Calculations with PBE0@PBE in GPAW are used to identify, among 11 crystals of space group P3m1, a crystal with a band gap of 1.93 eV, within 0.06 eV. Candidates are taken one at a time. Structural relaxation preceded these calculations and was performed with r2SCAN. For each candidate, the mean atomic mass is known in advance. The values are:

<table>
<tr><th>candidate</th><th>mean atomic mass (u)</th></tr>
<tr><td>Cd5Hg3SeS7</td><td>91.7</td></tr>
<tr><td>LuYO3</td><td>62.4</td></tr>
<tr><td>SiC7</td><td>14.0</td></tr>
<tr><td>MgPbTeSe</td><td>109.5</td></tr>
<tr><td>MgCdHgSe3</td><td>95.7</td></tr>
<tr><td>Zn4Se3S</td><td>66.3</td></tr>
<tr><td>Cd5HgS6</td><td>79.6</td></tr>
<tr><td>InAlN2</td><td>42.5</td></tr>
<tr><td>MgCdHgS3</td><td>72.2</td></tr>
<tr><td>SiGe7</td><td>67.1</td></tr>
<tr><td>MgCdHgTe3</td><td>120.0</td></tr>
</table>

For crystals of space group P3m1, a higher mean atomic mass has in earlier results usually been accompanied by a smaller band gap. The next candidate was selected accordingly. For the first candidate, SiC7, the band gap comes out as 2.92 eV. This result is too high, so a crystal with a higher mean atomic mass is taken next: InAlN2, with 42.5 u. It gives 2.29 eV. A linear estimate based on the two most recent results suggests a mean atomic mass near 58.8 u. Calculated next is LuYO3, the nearest remaining at 62.4 u, giving 6.61 eV. The result for LuYO3 moved away from the target, contrary to the rule of thumb, so the mean atomic mass does not alone determine the outcome. The search continues. Since the result is too high, MgCdHgTe3 is chosen next for its higher mean atomic mass of 120.0 u. Its calculated value is 1.65 eV. From the last two results, a linear estimate gives a mean atomic mass of roughly 116.7 u. The nearest remaining candidate, MgPbTeSe, has 109.5 u and gives 1.94 eV. This crystal is therefore the one sought.